Crystals of three elements: looking for a suitable minimum direct gap

Among 10 crystals of three elements, the aim was to find one whose minimum direct gap is 6.09 eV, give or take 0.20 eV. Each candidate was calculated in turn with HSE06@PBE, using GPAW 26.7.0. These calculations start from structures relaxed earlier with r2SCAN. Here are the candidates with their mean atomic mass, which we already know:

```
candidate                  mean atomic mass (u)
Mg3Al2S6 (R3)                                29
Zn6TeS5 (C2)                                 57
Ga2AsP (Cm)                                  61
HfSi3O8 (P3m1)                               33
ZrWO5 (I4mm)                                 51
AlB2N3 (Cmc2_1)                              15
Hf3Ge3N8 (C2)                                62
Pb3Se2S (P-3m1)                             135
SrHfO3 (cubic perovskite)                    63
Ag2SnBr6 (Fm-3m)                             90
```

I chose candidates with one trend in mind: in earlier results for crystals of three elements, those with a higher mean atomic mass tend to have a smaller minimum direct gap.

The first candidate was Hf3Ge3N8, with a minimum direct gap of 3.02 eV. The value falls short, which calls for a lower mean atomic mass. AlB2N3, with 15 u, gave 6.12 eV. This crystal fits the target, so no further candidates needed checking.